I want the biaxial strain in the (0001) plane at which LiAlO2 (R-3m) has a strain normal to the plane of 0.28 %, to within 0.05 %. The runs are PBE calculations in the unnamed plane-wave code. My calculations are restricted to -2.4, -1.2, +1.2 and +2.4 %, so the answer has to come from those runs.

I start at +1.2 %, which gives -0.26 %.

The last result is too low, and a crystal that is stretched in a plane usually gets thinner across it. I therefore chose -1.2 % as the next setting. Result: 0.25 %. The result matches the target of 0.28 % closely enough, so I end the search.